The task: among 9 crystals that contain tellurium, find a crystal with a maximum zone-centre phonon frequency without LO shift of 371.71 cm⁻¹, within 6.00 cm⁻¹. LAMMPS 22 Jul 2025 with Stillinger-Weber calculates one candidate after another.

The following table shows the mean atomic mass, known in advance for every candidate.

\begin{tabular}{lrr}
\hline
candidate & structure & mean atomic mass (u) \\
\hline
Zn3Cd3Te4S2 & Pm & 92.32 \\
Zn5Te2SeS2 & I-4m2 & 72.52 \\
Cd4Te3Se & P-43m & 113.93 \\
Hg5Te4S & R3m & 154.54 \\
Zn2TeSe & P3m1 & 84.33 \\
Cd2TeSe & Pmn2\_1 & 107.85 \\
Zn2HgTe3 & I-4m2 & 119.02 \\
Zn4CdTeSe4 & Imm2 & 81.74 \\
Cd6TeS5 & P31m & 80.20 \\
\hline
\end{tabular}

Earlier results for crystals that contain tellurium guide the search. In these crystals, the maximum zone-centre phonon frequency without LO shift is mostly lower when the mean atomic mass is higher. Starting with Zn4CdTeSe4, we find a maximum zone-centre phonon frequency without LO shift of 328.38 cm⁻¹. The value falls short, so the search moves to a lower mean atomic mass. Zn5Te2SeS2, at 72.52 u, returns 425.02 cm⁻¹. The last two points, on a straight line, place the target near a mean atomic mass of 77.61 u. We choose Cd6TeS5, whose mean atomic mass of 80.20 u comes closest, and obtain 375.56 cm⁻¹. The crystal thus fulfils the condition, and the search ends after three runs.